We screen 10 crystals of three elements for a Fermi velocity of 8.183 ×10⁵ m/s, within 0.300 ×10⁵ m/s, calculating one candidate after another with PBEsol+D3(BJ) in GPAW. The table lists the mean nearest-neighbour distance of the candidates, taken from earlier calculations.

```
candidate     structure  mean nearest-neighbour distance (Å)
ZnGeN2            P-6m2                                1.862
CdAg2Au           P-3m1                                2.859
Ag2AuSb           P-3m1                                2.828
Li2AuSn           F-43m                                2.745
AlInSi     half-Heusler                                2.723
SrLiO2           P4/mmm                                2.102
CdSnSe2          P4/mmm                                2.851
Ag2AuSn           P-3m1                                2.843
InAg2Au           P-3m1                                2.842
Li2GaAu           F-43m                                2.626
```

For crystals of three elements, earlier results show mean nearest-neighbour distances and Fermi velocities rising together in most cases, and the choice of candidates follows this.

The search begins with SrLiO2, at 2.380 ×10⁵ m/s.

This is too low, so a crystal with a larger mean nearest-neighbour distance is next: Li2AuSn, at 2.745 Å. It gives 10.842 ×10⁵ m/s.

A straight line through the last two points meets the target at a mean nearest-neighbour distance of about 2.543 Å, so Li2GaAu (2.626 Å) is next. It gives 10.698 ×10⁵ m/s.

The search closes without a hit. Its rule and the data so far call for a mean nearest-neighbour distance in the range 2.102 Å to 2.626 Å to reach 8.183 ×10⁵ m/s. No untried candidate lies in that range. The best result, from three runs, was 10.698 ×10⁵ m/s for Li2GaAu.